For Ag (fcc), the strain along [110] under uniaxial stress that gives a mean nearest-neighbour distance of 2.9213 Å, within 0.0007 Å, is sought with PBE calculations in CP2K 2026.2. Only the settings 0, +1.2, +2.4 and +3.6 % are available for runs.

The search starts at 0 % and gets 2.9308 Å.

The first run used the extreme setting and gave a value that is too high, so only settings on one side remain. The next is +1.2 %, which gives 2.9268 Å.

A straight line through the last two runs reaches the target at about +2.9 %. The nearest available setting, +2.4 %, gives 2.9233 Å.

The last two runs, joined by a straight line, point to about +3.1 %. +3.6 % is the closest available and gives 2.9198 Å.

Between the neighbouring settings +2.4 % and +3.6 % the result passes 2.9213 Å, yet neither result is within tolerance. Closest: +3.6 %, with 2.9198 Å. Interpolating linearly gives about +3.1 %.

The runs above, in sequence:

```
strain (%)  mean nearest-neighbour distance (Å)
0                                        2.9308
1.2                                      2.9268
2.4                                      2.9233
3.6                                      2.9198
```